## Target maximum gap near the Fermi level among point defects in crystals that contain zinc

Target: a maximum gap near the Fermi level of 1.89 eV ± 0.09 eV, sought among 16 point defects in crystals that contain zinc. Each candidate is a separate r2SCAN calculation in VASP 6.6.1. The table below lists the distance to the site's neighbours of each candidate, taken from earlier calculations.

```
candidate   crystal structure                      defect  mean distance to neighbours (Å)
BaZnSO                   Cmcm                      25% In                           2.1414
MgZn3O4                  P3m1                    5.56% Ag                           2.2303
Cu2ZnSnS4                 I-4  Ga-doped, cell of 32 atoms                           2.3028
Mg4ZnO5                  C2/m  Ag-doped, cell of 30 atoms                           2.2512
Cu2ZnSnSe4                I-4  Te-doped, cell of 32 atoms                           2.7439
Mg3ZnO4                  P3m1  Au-doped, cell of 32 atoms                           2.2199
ZnO                  wurtzite  Rh-doped, cell of 36 atoms                           2.1363
Mg4Zn3O7                  R3m                     4.76% N                           2.1266
MgZnCd3Te5                R3m  Bi-doped, cell of 30 atoms                           2.8669
ZnS               zinc blende                     6.25% P                           2.2949
MnZn4Se5                  R3m                      20% Br                           2.6871
ZnSnF6                    R-3  Pb-doped, cell of 32 atoms                           2.0810
Zn5CdSe3S3               P3m1                      20% Ga                           2.4383
ZnSnO3                    R-3  Sb-doped, cell of 40 atoms                           2.0304
Zn2TeS                   P3m1                      25% Al                           2.6829
ZnCdTe2                   R3m  Ag-doped, cell of 28 atoms                           2.7856
```

Earlier work on point defects in crystals that contain zinc suggests that their distances to the site's neighbours and maximum gaps near the Fermi level mostly move in opposite directions, a larger distance to the site's neighbours going with a smaller maximum gap near the Fermi level. That guided the selection here.

1. Starting with Rh-doped ZnO, the calculated maximum gap near the Fermi level is 0.39 eV.
2. Too low. Moving to a smaller distance to the site's neighbours, the search takes Sb-doped ZnSnO3, at 2.0304 Å, which returns 1.92 eV.

This crystal is therefore the one sought, and the search ends here.